Which of 12 crystals of three elements has a formation energy of −0.81 eV/atom, within 0.10 eV/atom? The formation energy is calculated with WC in SIESTA, one candidate at a time.

The candidates and their volumes per atom, known from earlier runs:

```
candidate                  volume per atom (Å³)
NbV3O10 (Amm2)                            14.64
LiInO (P4/mmm)                            13.49
MgHgSe2 (P3m1)                            28.31
MgAuF3 (cubic perovskite)                 12.24
TiNb5N6 (Cmmm)                            10.46
CuAg3I4 (P-43m)                           31.61
NaCuO (P4/mmm)                            13.89
CaLiSb (P4/nmm)                           24.53
Na6TeC (Pmmm)                             31.87
LuTaO4 (Cmmm)                             12.72
Ti3VO8 (Cmmm)                             10.22
Tl2BrCl (R-3m)                            33.59
```

Guide for the search: among crystals of three elements, the volume per atom and the formation energy have mostly risen together in earlier results, a larger volume per atom going with a higher formation energy.

Started with CuAg3I4. Its formation energy comes out at −0.34 eV/atom. Too high, so next a crystal with a smaller volume per atom: MgHgSe2 (volume per atom 28.31 Å³), which gives −0.77 eV/atom. This crystal meets the target of −0.81 eV/atom. Search ended after two runs.